This section describes a search for the share of In replaced by Al that brings the density of Sc3In2N5 (I4/mmm) to 4.161 g/cm³, with a tolerance of 0.090 g/cm³. All runs use PET-OMat-S in UPET. The available settings are limited to 0, 25, 50, 75 and 100 %, and no runs are possible at other values.

At 75 %, a value of 4.607 g/cm³ is obtained in the first run.
With the value too high and the direction unknown, the next run is placed at 100 %, where 4.098 g/cm³ is found.
The search therefore ends, the target of 4.161 g/cm³ having been reached within the tolerance after two runs.
An exact value of 4.161 g/cm³ is expected at roughly 96.9 %, as estimated by interpolation between runs.